Goal: a volume per atom of 9.873 Å³ for MgGeO3 (R32), within 0.020 Å³, by choice of pressure. The runs are done with PBE in VASP. Only the settings 0, 2, 4 and 8 GPa are available for runs.

A first run at 8 GPa returns 9.575 Å³. The value so far is too low. Since pressure lowers the volume per atom, the next run uses 4 GPa. It gives 9.772 Å³. Fitting a straight line to the last two results puts the target near 1.9 GPa. The run at 2 GPa, the nearest setting, gives 9.878 Å³. The result lies within the tolerance, and the target of 9.873 Å³ is met after three runs.